## BiI (C2/m): minimum direct gap against biaxial strain in the (001) plane

Search for the biaxial strain in the (001) plane that brings the minimum direct gap of BiI (C2/m) to 0.62 eV, within 0.01 eV, using revPBE+D3 calculations in SIESTA. We are restricted to 0, +1.5, +3 and +4.5 %. Any other setting cannot be run.

Run 1, at 0 %, gives 0.68 eV.

An end setting was used first and its value is too high. Only one side is left to search, and +1.5 % comes next, with 0.62 eV.

This is close enough to 0.62 eV, so the search ends here, after two runs.